**AlN (wurtzite): adjusting the thickness of a film with (10-10) faces to match a given band gap**

The task: find the thickness of a film with (10-10) faces at which AlN (wurtzite) has a band gap of 3.85 eV, give or take 0.01 eV. Each trial is an HSE06@PBE calculation run in GPAW 26.7.0. A relaxation with PBE provided the crystal structures for these calculations. Only the settings 5.4, 8.1, 10.8 and 13.5 Å are open to us, so we work with these.

As a starting point we take 5.4 Å, which gives 3.72 eV.

We began at one end of the range and got a value below the target. The search can only continue in one direction now. Trying 10.8 Å gives 3.84 eV. That is close enough to the target of 3.85 eV, and we can stop.